For BN (wurtzite), the question is which biaxial strain in the (0001) plane yields a band gap of 5.08 eV within 0.01 eV. Calculations with PBEsol, carried out in Quantum ESPRESSO, provide the answer. No settings other than -0.75, 0, +0.75 and +1.5 % were considered in the runs.

We begin at 0 %, where the calculation yields 5.02 eV. As the result is too low and the direction of change is not yet known, a second calculation at +1.5 % follows, giving 5.14 eV. A straight line through the last two runs reaches the target at about +0.75 %. The nearest available setting is +0.75 %, which gives 5.08 eV. This meets the target of 5.08 eV within the tolerance, which concludes the search after three runs.